At which strain along [0001] under uniaxial stress does GaInN2 (R3m) have a band gap of 1.27 eV, to within 0.01 eV? Calculations with HSE06 in VASP 6.6.1 are used to answer this. All structures come from an earlier relaxation with PBEsol. Runs are possible only at the following settings: -0.5, 0, +0.5 and +1 %.

A first run at 0 % comes out at 1.30 eV. As the value is above the target and the direction is not yet known, a run at +0.5 % follows. The result is 1.27 eV. This lies within the tolerance, so the search ends here.